### Which of the crystals that contain nitrogen has the band gap we need

Among 9 crystals that contain nitrogen, the aim was to find one whose band gap is 1.843 eV, give or take 0.200 eV. Each candidate was calculated in turn with G0W0@PBE, using ABINIT. These calculations start from structures relaxed earlier with PBEsol.

We already have the mean atomic mass for all of them, as listed here.

| candidate | structure | mean atomic mass (u) |
|---|---|---|
| InAlN2 | P4/mmm | 42.45 |
| Sr3SbN | Pm-3m | 79.73 |
| Ca3SbN | Pm-3m | 51.20 |
| BN | wurtzite | 12.41 |
| BNO4 | I-4 | 14.80 |
| InAlN2 | P-4m2 | 42.45 |
| YScGaN3 | P3m1 | 40.93 |
| GaN | wurtzite | 41.87 |
| GaAlN2 | P-4m2 | 31.18 |

I chose candidates with one trend in mind: in earlier results for crystals that contain nitrogen, those with a higher mean atomic mass tend to have a smaller band gap.

1. Ca3SbN was calculated first and gave a band gap of 0.826 eV.
2. Too low, so I moved to a crystal with a lower mean atomic mass, namely InAlN2 (P4/mmm) (42.45 u), which gave 1.902 eV.

So the answer is InAlN2 (P4/mmm), at 1.902 eV, found in two runs.